The question is which of 15 crystals that contain zinc has a Debye temperature of 730.8 K, within 20.0 K. I calculated the Debye temperature for one candidate at a time, with MACE-MPA-0 in MACE 0.3.16. The mean atomic mass is already known for each candidate. Here it is:

```
candidate	structure	mean atomic mass (u)
ZnHgS2	R3m	82.52
MnZn2CdO4	Pm	45.26
Y2ZnO4	R3m	43.88
Mg3ZnCd2O6	Pm	38.26
Mg3ZnO4	P4/mmm	25.29
ZnGaAu	half-Heusler	110.69
ZnSiBi2	P4/mmm	127.86
Zn3SiO5	P4/nmm	33.80
MgHfZnSiO6	R3	39.23
Zn3Sb2P4	P-43m	62.62
Ba3Zn3AsPTeO14	P3	46.33
MgZnCd2Se2S2	P3m1	67.07
Zn4Te2SeS	P3m1	78.47
ZnP2	Pna2_1	42.44
MgZnBi4O12	Pm	62.09
```

Earlier results tell us something about crystals that contain zinc. When the mean atomic mass is higher, the Debye temperature is mostly lower. I relied on that.

The search began with MgZnCd2Se2S2. That gives 224.9 K.

The result is below the target. I moved to a crystal with a lower mean atomic mass, Zn3SiO5 with 33.80 u. It comes out at 479.6 K.

The value is too low. Next came Mg3ZnO4, with a lower mean atomic mass of 25.29 u. That gives 736.0 K.

That settles it, after three runs in total.